To establish the pressure that gives Si3Ge (P-4m2) a mean nearest-neighbour distance of 2.3530 Å (tolerance 0.0020 Å), a series of PBEsol calculations was performed with GPAW. Runs are available at 0, 1.5, 3 and 6 GPa and at no other settings.

An initial calculation at 0 GPa returned 2.3715 Å. The current result was too high, and given that pressure usually brings the atoms closer together, the appropriate next setting was 1.5 GPa. This run returned 2.3585 Å. Since the step did not go far enough, the next point was taken beyond it, at 6 GPa, giving 2.3246 Å. Since the target falls between the values obtained at 1.5 GPa and 6 GPa, we chose 3 GPa, which lies between them, and obtained 2.3465 Å. No setting met the tolerance. The target of 2.3530 Å lies between the results for 1.5 GPa and 3 GPa, which are neighbouring settings, but neither result is close enough. The nearer of the two is 1.5 GPa, with 2.3585 Å, and linear interpolation between them places the target at about 2.2 GPa.